### Selecting one of the crystals that contain boron by its band gap

The search covered 8 crystals that contain boron, and the aim was a band gap of 3.1 eV, within 0.1 eV. The band gap was obtained for each candidate in turn with PBE+D2 in ABINIT. Relaxation of the crystal structures had been carried out earlier, with PBEsol.

The values of the mean atomic mass, known in advance for each candidate, are collected below.

| candidate | mean atomic mass (u) |
|---|---|
| AlBP2 (P-4m2) | 24.9 |
| Al2BN3 (P3m1) | 17.8 |
| AlBP2 (R3m) | 24.9 |
| AlBSbP (I2_12_12_1) | 47.6 |
| BN (wurtzite) | 12.4 |
| AlBSb2 (P-4m2) | 70.3 |
| AlBAs2 (R3m) | 46.9 |
| AlBN2 (R3m) | 16.5 |

Among crystals that contain boron, a higher mean atomic mass had mostly gone with a smaller band gap in earlier results. The choice of candidates followed this trend.

For AlBAs2, the first candidate, the band gap was 0.4 eV.

As the value was below the target, Al2BN3 was calculated next, having a lower mean atomic mass, 17.8 u. It gave 3.1 eV.

It was thus the crystal that had been looked for, with a result matching the target of 3.1 eV.